For Ga2O3 (C2/m), the biaxial strain in the (010) plane is sought that brings the in-plane stress to 4.770 GPa, within 0.500 GPa, using PBEsol calculations in VASP. Only the settings -1.5, -0.75, +0.75 and +1.5 % can be computed.

A first calculation at -0.75 % returns -2.629 GPa.

The current value is too low, and more stretching needs more tensile stress. This points to +0.75 % as the next setting. It gives 2.567 GPa.

A straight line through the last two runs reaches the target at about +1.39 %. The nearest available setting, +1.5 %, gives 5.038 GPa.

At +1.5 %, the value of 5.038 GPa meets the target of 4.770 GPa. The search took three runs.

The runs, in the order performed, are as follows.

| strain (%) | in-plane stress (GPa) |
|---|---|
| -0.75 | -2.629 |
| 0.75 | 2.567 |
| 1.5 | 5.038 |